Which pressure gives RbIO4 (F-43m) the wanted lattice parameter a

The question is at which pressure the lattice parameter a of RbIO4 (F-43m) reaches 7.79 Å, within 0.04 Å. I answered it with PBE calculations in Quantum ESPRESSO. The set of possible settings is fixed: 0, 1.5, 3 and 6 GPa.

At 0 GPa, the first calculation gives 8.53 Å.

So far the value is too high. The next setting follows from the fact that pressure usually shortens the lattice parameters, which points to 1.5 GPa. Its result is 8.20 Å.

Linearly, the last two runs point to about 3.4 GPa. The nearest setting is 3 GPa, and the calculation there gives 8.03 Å.

A straight line through the last two runs reaches the target at about 5.1 GPa. The nearest available setting is 6 GPa, which gives 7.81 Å.

With this result inside the tolerance, the search is complete after four runs.